# Al2BiP (R-3m): the biaxial strain in the (0001) plane required for a prescribed mean nearest-neighbour distance

Calculations at the PBEsol level in the unnamed code were used to locate the biaxial strain in the (0001) plane at which Al2BiP (R-3m) attains a mean nearest-neighbour distance of 2.645 Å, to within 0.002 Å. Runs can be carried out only at -2.4, -1.2, 0, +1.2 and +2.4 %, with no intermediate settings.

At +1.2 %, the initial run returns 2.655 Å. So far the value is too high. It is known that stretching a crystal usually moves its atoms apart, and the search therefore continues with 0 %, for which we obtain 2.644 Å. The result lies close enough to 2.645 Å to fall within the tolerance, and no further runs are needed. Interpolation between the runs places the setting for exactly 2.645 Å at roughly +0.11 %.